**Matching a desired Debye temperature within a set of crystals of three elements**

Among 11 crystals of three elements, I looked for one with a Debye temperature of 190 K within 20 K, calculating the Debye temperature with r2SCAN in the unnamed plane-wave code for one candidate at a time.

The following table gives the previously calculated mean nearest-neighbour distance for each candidate.

| candidate | mean nearest-neighbour distance (Å) |
|---|---|
| TiWN (P3m1) | 2.09 |
| CuAg2Sn (I-4m2) | 2.87 |
| AlCuPt (P3m1) | 2.55 |
| Ca3TaO4 (Pm-3m) | 2.32 |
| Ti2NiS4 (C2/m) | 2.37 |
| Sc3AlN4 (Pmmm) | 2.16 |
| Al2RhIr (P3m1) | 2.49 |
| HfMoN (P3m1) | 2.16 |
| HfSF2 (P4/mmm) | 2.15 |
| W2SiGe (P-6m2) | 2.52 |
| V4SiC3 (P6_3/mmc) | 2.10 |

I chose candidates using a trend seen in earlier results for crystals of three elements: those with a larger mean nearest-neighbour distance mostly have a lower Debye temperature.

My first calculation was for Al2RhIr, giving 362 K. The result lies above the target, which calls for a larger mean nearest-neighbour distance. I took W2SiGe, at 2.52 Å, and its calculation gave 407 K. For W2SiGe the value moved away from the target rather than toward it. The mean nearest-neighbour distance therefore does not account for everything, but I kept using it as a guide. Since the result is above the target, the next candidate was CuAg2Sn, with a larger mean nearest-neighbour distance of 2.87 Å. This gave 187 K. The crystal thus meets the criterion, and the search was complete after three runs.